### The band gap across crystals of space group C2/c and the crystal closest to a target

We are looking among 13 crystals of space group C2/c for one with a band gap of 0.40 eV, give or take 0.10 eV. Each candidate is calculated separately with PBEsol in GPAW 26.7.0. For all candidates the mean atomic mass is known in advance:

| candidate | mean atomic mass (u) |
|---|---|
| CdSn2TeSe2 | 105.9 |
| Na3ICl2 | 44.5 |
| Co2NiSi6 | 38.3 |
| TiGe2O6 | 32.1 |
| InAuS3 | 81.6 |
| NaInSi2O6 | 29.0 |
| FeAs4 | 71.1 |
| K2Sb4S7 | 60.7 |
| Pt4B3 | 116.1 |
| Y2InN3 | 55.8 |
| Pb3TeSe2 | 151.2 |
| KSbO2 | 48.2 |
| TiTa2W | 148.4 |

In earlier results for crystals of space group C2/c, the band gap was mostly smaller where the mean atomic mass was higher. This tells us which candidate to try next.

For Pt4B3, the first candidate, the band gap is 0.00 eV. Since that is too low, we choose CdSn2TeSe2, with a lower mean atomic mass of 105.9 u, and obtain 0.00 eV. Below the target, so a lower mean atomic mass is next: InAuS3 with 81.6 u. Result: 0.40 eV. This is the crystal we were after, found after three runs.